The question was which of 12 crystals that contain sulfur had a density of 3.73 g/cm³, within 0.10 g/cm³. I calculated the density for one candidate at a time with LDA in SIESTA 5.4.2. Here is the mean atomic mass for each candidate, which was known beforehand.

\begin{tabular}{lrr}
\hline
candidate & structure & mean atomic mass (u) \\
\hline
ZnInPS & R3m & 60.81 \\
ReMo3Te2SeS5 & Pm & 80.71 \\
ZrTi3S8 & P2/m & 40.94 \\
NbS & P6\_3/mmc & 62.48 \\
Hg5TeSe2S2 & R3m & 135.26 \\
Mg2Zn3TeS4 & R3m & 50.06 \\
Ni2SeS & P3m1 & 57.10 \\
BaSO4 & Cmcm & 38.90 \\
Ga8Te3Se3S2 & Pm & 77.60 \\
Zn3CdS4 & P-43m & 54.60 \\
SnS2 & rutile & 60.94 \\
CaS & rock salt & 36.07 \\
\hline
\end{tabular}

In earlier results for crystals that contain sulfur, the density was mostly higher when the mean atomic mass was higher, which I used to pick the next candidate. My first pick was ReMo3Te2SeS5, with a result of 7.08 g/cm³. Since the value was too high, I went for CaS, with a lower mean atomic mass of 36.07 u. It came out at 2.76 g/cm³. From a linear estimate based on the last two results, the target corresponded to a mean atomic mass of roughly 46.09 u. The closest remaining candidate was Mg2Zn3TeS4, at 50.06 u, which gave 3.85 g/cm³. Too high, so I moved to a lower mean atomic mass and tried ZrTi3S8, whose mean atomic mass is 40.94 u. The result was 3.72 g/cm³. The answer was ZrTi3S8, at 3.72 g/cm³ against a target of 3.73 g/cm³, found after four runs.